The aim is to find the biaxial strain in the (0001) plane at which the effective electron mass of YBe2N2Cl (P-6m2) comes to 1.072 mₑ, within 0.005 mₑ. Calculations with PBEsol in ABINIT 10.8.3 are used for this. The crystal structures had been relaxed beforehand with a different method, PBE. The runs are restricted to the settings -1.6, -0.8, 0, +0.8 and +1.6 %. Intermediate values cannot be computed.

The search begins at 0 %, with a result of 1.039 mₑ.

The result falls short of the target. To find which way to go, a further run is made at -1.6 %, which gives 0.966 mₑ.

A linear estimate through the two latest runs gives about +0.72 %. The run at the nearest setting, +0.8 %, yields 1.041 mₑ.

The last two runs, joined by a straight line, point to about +1.79 %. At +1.6 %, the nearest setting available, the result is 1.075 mₑ.

This value meets the tolerance, and no further runs are needed.